Looking through crystals of space group C2/m that contain germanium for a target value of minimum direct gap

Using VASP with LDA, candidates among 9 crystals of space group C2/m that contain germanium are calculated one by one until one has a minimum direct gap of 0.487 eV, within 0.070 eV.

Known volume per atom values for the candidates, from earlier calculations:

\begin{tabular}{lr}
\hline
candidate & volume per atom (Å³) \\
\hline
Hf2SiGeO8 & 10.29 \\
SiGeSn2O8 & 10.13 \\
In2Ge2O7 & 12.68 \\
Si3GeO8 & 8.07 \\
Zr2SiGeO8 & 10.49 \\
SiGePb2O8 & 10.99 \\
Si5Ge & 20.14 \\
Si3Ge & 20.44 \\
SiGe3 & 21.83 \\
\hline
\end{tabular}

Choice of candidate uses a trend from earlier results: among crystals of space group C2/m that contain germanium, those with a larger volume per atom mostly have a smaller minimum direct gap. First candidate: In2Ge2O7, with a minimum direct gap of 2.111 eV. Since the value is too high, a crystal with a larger volume per atom is chosen next. This is Si5Ge, with 20.14 Å³, and it gives 0.490 eV. It meets the target of 0.487 eV. This is the crystal sought.